Search over thickness of a hydrogen-capped film with (11-20) faces for SnC (wurtzite), target electron affinity 2.24 eV within 0.03 eV, using HSE06@PBE in GPAW 26.7.0. Relaxation of the structures was done earlier, with PBEsol. The settings are limited to 5.3, 7.1, 8.9 and 10.7 Å.

The first setting, 7.1 Å, gives 1.78 eV. Too low. A second run at 5.3 Å shows which way to go. It gives 1.69 eV. The last step moved away from the target, so 8.9 Å, on the other side, is tried. It gives 2.06 eV. Moving further the same way, to 10.7 Å: 2.23 eV. This is within tolerance, and the search ends after four runs.